This search looked among 13 crystals of space group P3m1 that contain sulfur for one with a density of 5.31 g/cm³, within 0.10 g/cm³. Candidates were calculated one after another using PBE+D3(BJ) in VASP. Each candidate's mean atomic mass was known beforehand, as listed here.

```
candidate,mean atomic mass (u)
Ge4TeSe3S4,65.3
TaWSeS3,90.0
Hf4Te3Se4S,120.4
ReSnSe2S2,87.8
V2Mo2Se3S5,57.6
ZrHfTeSeS2,90.1
Mo2TeSeS2,77.1
Ta2NbReS8,74.8
ReW3Se4S4,98.5
ZrHfVS6,57.0
ReW3Se3S5,94.6
VMo3Se4S4,65.2
NbMo2Se3S3,68.7
```

The choice of the next candidate was guided by earlier results for crystals of space group P3m1 that contain sulfur: in these, a higher mean atomic mass was mostly found together with a higher density. The search began with ReW3Se3S5, whose density came out as 8.58 g/cm³. To bring the value down, a lower mean atomic mass was needed. ZrHfVS6, with a mean atomic mass of 57.0 u, came next and gave 4.76 g/cm³. From the last two results, a straight line pointed to a mean atomic mass of about 62.4 u. The remaining crystal closest to this was VMo3Se4S4, with 65.2 u. Its result was 5.91 g/cm³. A linear estimate from the last two results placed the target near a mean atomic mass of 60.9 u. The closest remaining candidate was V2Mo2Se3S5, at 57.6 u, which gave 5.36 g/cm³. This crystal met the target of 5.31 g/cm³ and was therefore the one sought.